# The volume per atom of LiGaAsCl (I2_12_12_1) as a function of pressure: search for the target value

For LiGaAsCl (I2_12_12_1), the pressure giving a volume per atom of 19.83 Å³ within 0.20 Å³ is located with PBE calculations in the unnamed plane-wave code. The settings available for runs are limited to 0, 1.5, 3 and 6 GPa.

Starting at 3 GPa, the result is 21.44 Å³.

It is known that pressure lowers the volume per atom. With the current value too high, 6 GPa was therefore chosen next, and 19.89 Å³ was obtained.

Since the target is reached within the tolerance, the search is complete.